Search over biaxial strain in the (0001) plane for a target minimum direct gap in Ga3InTeSe3 (P3m1)

The question for this part of the work was at what biaxial strain in the (0001) plane the minimum direct gap of Ga3InTeSe3 (P3m1) comes to 1.013 eV, within 0.030 eV. We answered it with r2SCAN+rVV10 calculations in the unnamed plane-wave code. The set of settings we were able to run comprises -1.5, -0.75, 0, +0.75 and +1.5 % and nothing else.

A first run at 0 % yielded 0.850 eV.

Since the value was below the target and one run alone gave no indication of direction, we tried −0.75 % next and obtained 1.003 eV.

That is close enough to the target of 1.013 eV, and no further runs were needed.